# Finding the share of In replaced by Ga at which AlIn3P4 (I-42m) reaches a given lattice parameter a

I looked for the share of In replaced by Ga at which the lattice parameter a of AlIn3P4 (I-42m) comes to 5.49 Å, within 0.02 Å, using SevenNet-l3i5 in SevenNet 0.13.0. The available settings for runs are 0, 16.7, 66.7, 83.3 and 100 %, and no others.

Run one, at 0 %: 5.85 Å.

With the first run at the limit of the range giving a value that was too high, every remaining setting lies on one side of it. Next in line was 16.7 %, which gave 5.79 Å.

The value moved toward the target but did not reach it. At 83.3 %, further along, it is 5.56 Å.

Right direction, too short a step. Going further, to 100 %, gives 5.50 Å.

The result is within the tolerance. The search is finished after four runs.